We search 11 films with (100) faces that contain oxygen for an ionisation energy of 6.6 eV, allowing 0.1 eV either way. One candidate at a time, the ionisation energy is calculated with PBE in Quantum ESPRESSO. For the geometry, we relied on structures that had already been relaxed with PBEsol. Earlier calculations give us a starting point: the band gap of each candidate, shown in the table below.

| candidate | crystal structure | film | band gap (eV) |
|---|---|---|---|
| Ga3InO6(100) | – | 12 Å, In at the surface | 2.200 |
| HfSiO4(100) | P4/nbm | 10.1 Å | 4.142 |
| GeO2(100) | P4_12_12 | 9.9 Å | 3.099 |
| ZrO2(100) | – | 10 Å, O at the surface | 3.597 |
| ZrGeO4(100) | Cmmm | 13.1 Å | 1.225 |
| Hf2SeO3(100) | – | 10 Å, Se at the surface | 0.854 |
| CdSO4(100) | Pmn2_1 | 13.0 Å | 3.052 |
| GaPO4(100) | I-4 | 9.9 Å | 3.333 |
| Si2Ge2AsN3O2(100) | – | 10 Å, As at the surface | 1.461 |
| K2HgO2(100) | I4/mmm | 7.8 Å | 1.273 |
| Zr2SO3(100) | – | 10 Å, S at the surface | 1.402 |

Earlier results show that, for films with (100) faces that contain oxygen, the ionisation energy is mostly higher where the band gap is larger. This is the rule we use to pick candidates.

Starting with GaPO4(100), we find an ionisation energy of 8.5 eV. That is too high, so next we take a crystal with a smaller band gap: Ga3InO6(100), whose band gap is 2.200 eV. It gives 6.7 eV. With that, this crystal meets the target of 6.6 eV, and no further candidates need checking.